Selecting a crystal from crystals of space group Cm by its volume per atom

Among 11 crystals of space group Cm, I look for one whose volume per atom is 14.829 Å³ within 0.800 Å³. Each candidate gets its own PBE calculation in VASP. The candidates and their known mean atomic mass are as follows.

| candidate | mean atomic mass (u) |
|---|---|
| AlGaIn2Sb2As2 | 89.96 |
| BaMgBr2F2 | 59.91 |
| YSc2AlIn2N6 | 43.29 |
| Ti2VMoN4 | 37.33 |
| YAl2Ga4InN8 | 40.54 |
| Si3Ge2Sn | 58.04 |
| AlGa3Bi3P | 111.76 |
| La3LuO6 | 68.77 |
| Y2HfSiO7 | 45.13 |
| AlGa5SbP5 | 54.35 |
| Co5Cu | 59.70 |

The choice follows what earlier results show for crystals of space group Cm, namely that the volume per atom tends to rise with the mean atomic mass.

First I calculate La3LuO6 and get 15.806 Å³. That is too high, so I take a crystal with a lower mean atomic mass next: BaMgBr2F2, whose mean atomic mass is 59.91 u. It gives 24.244 Å³. The rule of thumb fails for BaMgBr2F2: its result is further from the target. So the mean atomic mass does not settle it, and I keep searching. Since the result exceeds the target, Ti2VMoN4 follows, its mean atomic mass being lower at 37.33 u. The result is 9.575 Å³. Drawing a straight line through the last two points, I expect the target near a mean atomic mass of 45.42 u. I take Y2HfSiO7, at 45.13 u the nearest one left, and get 14.814 Å³. That matches the target of 14.829 Å³ within the tolerance, and I stop after four runs.